### A target volume per atom among crystals that contain zirconium

Below, 10 crystals that contain zirconium are examined one at a time until one has a volume per atom within 0.4 Å³ of 12.3 Å³. Each volume per atom is calculated with PBEsol+D3(BJ) in GPAW. The mean atomic mass of each candidate is already known and is listed below.

| candidate | mean atomic mass (u) |
|---|---|
| ZrN (rock salt) | 52.6 |
| ZrB2 (P6/mmm) | 37.6 |
| ZrSe2 (CdI2 type) | 83.1 |
| ZrC (rock salt) | 51.6 |
| ZrS2 (CdI2 type) | 51.8 |
| Zr2AlSi (Amm2) | 59.4 |
| ZrS (rock salt) | 61.6 |
| ZrC (NiAs type) | 51.6 |
| ZrTiN2 (P4/mmm) | 41.8 |
| PbZrO3 (cubic perovskite) | 69.3 |

Among crystals that contain zirconium, a higher mean atomic mass has mostly gone with a larger volume per atom in earlier results. We use this to pick the next candidate.

The search begins with ZrS, and the result is 16.6 Å³.

Since the result exceeds the target, the next choice is ZrC (rock salt), whose mean atomic mass of 51.6 u is lower. It yields 12.4 Å³.

The search therefore ends with this crystal.